The task is to determine the strain along [001] under uniaxial stress that brings the minimum direct gap of SiO2 (Pna2_1) to 5.75 eV ± 0.01 eV, by calculations with PBE in Quantum ESPRESSO 7.5. Results can be obtained at -2.25, -1.5, -0.75 and 0 %, but not at intermediate settings.

At 0 %, the starting point, the result is 5.66 eV. A value too low at the extreme setting leaves settings on one side only. Of these, -1.5 % comes next. Its result is 5.72 eV. By a linear estimate from the two most recent runs, the target lies at about -2.25 %. At -2.25 %, the nearest available setting, the result is 5.75 eV. The target was 5.75 eV. This result is within the tolerance, so no further run is needed.